The question is at which biaxial strain in the (0001) plane the volume per atom of CrMoC2 (P6_3/mmc) reaches 9.00 Å³, within 0.02 Å³. I answered it with PET-OMat-S calculations in UPET 0.3.1. The setup allows runs at -3, -2, -1 and 0 % and at no other settings.

The first run, at -1 %, gives 9.25 Å³. The value so far is too high. Since stretching a crystal usually gives it more volume, the next run was -2 %, which gave 9.12 Å³.

The linear estimate from the last two runs is about -2.9 %. The closest setting available is -3 %, giving 8.99 Å³. This lies within the tolerance of the target, which ends the search.